At which pressure does the volume per atom of Al2GaPtRu2 (Cmmm) come to 13.292 Å³, within 0.030 Å³? We run PET-OMat-S calculations in UPET to find out. We restrict the search to 0, 2.5, 5, 7.5 and 10 GPa, since the setup allows runs at these settings only.

The first result is 13.760 Å³, at 2.5 GPa.

The result so far is too high. Since pressure lowers the volume per atom, the search moves to 7.5 GPa, which gives 13.446 Å³.

By a linear estimate, the target lies at about 10.0 GPa. The run at 10 GPa, the nearest available setting, gives 13.303 Å³.

This is within the tolerance, so the search ends.